For MnPtS4 (single layer), the share of S replaced by Se is varied until the band gap is within 0.02 eV of 0.59 eV. The runs use PBE in VASP 6.6.1. The available settings are limited to 0, 25, 50, 75 and 100 %.

The initial run is at 100 %. It gives 0.27 eV. Starting from an extreme setting gave a value that is too low. That leaves settings on one side only, and the next run, with 75 %, gives 0.39 eV. Fitting a straight line to the last two results puts the target near 33 %. The run is made at 25 %, the nearest available setting, giving 0.59 eV. The value falls inside the tolerance, which ends the search.